## Selection by mean nearest-neighbour distance from crystals of three elements

Among 10 crystals of three elements, which one has a mean nearest-neighbour distance of 2.51 Å to within 0.03 Å? I find out by calculating candidates one by one with r2SCAN, in VASP 6.6.1.

The table below gives the known mean atomic mass of all candidates.

```
candidate  structure  mean atomic mass (u)
CsGaCl3        Fm-3m                    62
Ca3H2I4       I4/mmm                    70
Ta2CuRu         P4mm                   132
Ge4PbS5       I4/mmm                    66
Ca3WO6           R-3                    40
Al8Cu3Ir        C222                    50
ZrNbIr2         Amm2                   142
Nb3MoO8         Cmmm                    42
InCuAu2         Pmmm                   143
Ru3Pb2Se2       R-3m                   125
```

I choose candidates with the help of earlier results for crystals of three elements: in these, the mean atomic mass and the mean nearest-neighbour distance mostly rise together, so a higher mean atomic mass points to a larger mean nearest-neighbour distance.

1. Beginning with Ru3Pb2Se2, I get 2.57 Å.
2. That is too high, so I turn to a crystal with a lower mean atomic mass: Ca3H2I4, whose mean atomic mass is 70 u. It gives 2.65 Å.
3. This goes against the rule: Ca3H2I4 lies further from the target than before. So mean atomic mass alone does not settle the matter, and I continue. Since the result lies above the target, I choose a candidate with a lower mean atomic mass. It is Nb3MoO8 (42 u), and the result is 2.01 Å.
4. The result stays under the target, so the next candidate should have a higher mean atomic mass. For Ge4PbS5, with 66 u, I get 2.50 Å.

This crystal meets the target of 2.51 Å, so the search ends here.